# Screening films that contain silicon for a target net spin moment per atom

My aim is a crystal among 8 films that contain silicon with a net spin moment per atom of 0.50 μB, give or take 0.06 μB. I run PBEsol calculations in SIESTA for one candidate after another. Earlier calculations already provide the density of states near the Fermi level of each candidate. I list these values here.

```
candidate       crystal structure    film  DOS within 0.2 eV of the Fermi level (states/eV per atom)
Mn2RuSi(110)                F-43m   4.0 Å                                                        1.2
Mn2NiSi(100)                I-4m2   3.6 Å                                                        1.2
HfCoSi(110)          half-Heusler  10.1 Å                                                        0.9
YMnSi(100)                 P4/nmm   9.7 Å                                                        0.8
Co3Si2(11-20)               P-6m2   7.5 Å                                                        1.0
FePdSi4(11-20)               R-3m   3.8 Å                                                        0.5
LaMnSi(100)                P4/nmm   4.0 Å                                                        0.7
TiVSi4(110)                  F222   6.0 Å                                                        0.6
```

Earlier results for films that contain silicon indicate that the net spin moment per atom tends to be larger when the density of states near the Fermi level is higher, so I chose candidates with this in mind.

Starting with YMnSi(100), I get 0.65 μB for the net spin moment per atom. Since the result is too high, I moved to LaMnSi(100), whose density of states near the Fermi level is lower at 0.7 states/eV per atom. The result is 0.58 μB. Drawing a straight line through the two latest results suggests a density of states near the Fermi level of roughly 0.6 states/eV per atom. The closest remaining crystal is TiVSi4(110), at 0.6 states/eV per atom, which yields 0.20 μB. At this stage I have no further candidate to try. According to my results and the rule behind the search, the density of states near the Fermi level of the wanted crystal should be between 0.6 states/eV per atom and 0.7 states/eV per atom, and none of the untried crystals lies there. The closest I reached was 0.58 μB, for LaMnSi(100).